At what strain along [100] under uniaxial stress does Ge4TeSeS2 (Pm) have a minimum direct gap of 0.770 eV, within 0.010 eV? Calculations with r2SCAN in GPAW 26.7.0 answer this. The geometries used here come from an earlier relaxation with rev-vdW-DF2. Runs exist for -2, -1, 0, +1 and +2 % only.

Starting at -1 % yields 0.814 eV. Since one run cannot show the direction, a second is made at 0 % after this high value. It returns 0.861 eV.

Drawing a straight line through the two latest results puts the target near -1.9 %. At -2 %, the nearest setting, the result is 0.768 eV. That result meets the target of 0.770 eV within the tolerance, so no further runs are needed.

All runs are collected in the following table, in the order carried out.

| strain (%) | minimum direct gap (eV) |
|---|---|
| -1 | 0.814 |
| 0 | 0.861 |
| -2 | 0.768 |